Crystals of space group P-6m2: search for a crystal with the required mean nearest-neighbour distance

This record covers a search among 13 crystals of space group P-6m2 for a mean nearest-neighbour distance of 2.8036 Å within 0.0200 Å. The mean nearest-neighbour distance of each candidate was calculated individually, using optB88-vdW in SIESTA. The table below gives the known mean atomic mass for every candidate.

```
candidate  mean atomic mass (u)
VMoSe4                     77.1
Ni2GeP                     55.2
ZrWTe2S2                   99.1
BaAlSi                     64.1
TiTeSe                     84.8
ZrVTe2S2                   76.9
WSeO                       92.9
NbWTe4                    131.2
ScV2BrN2                   42.5
GaS                        50.9
Ga2BiBr                   107.1
Co2SeSO                    49.0
BeSiP2                     24.8
```

Earlier results for crystals of space group P-6m2 showed that those with a higher mean atomic mass mostly had a larger mean nearest-neighbour distance. This trend was used to choose the next candidate.

The initial candidate, WSeO, yielded a mean nearest-neighbour distance of 2.3360 Å. The value was below the target. NbWTe4 followed, with a higher mean atomic mass of 131.2 u, and yielded 2.8033 Å. This crystal satisfied the criterion, and the search was closed.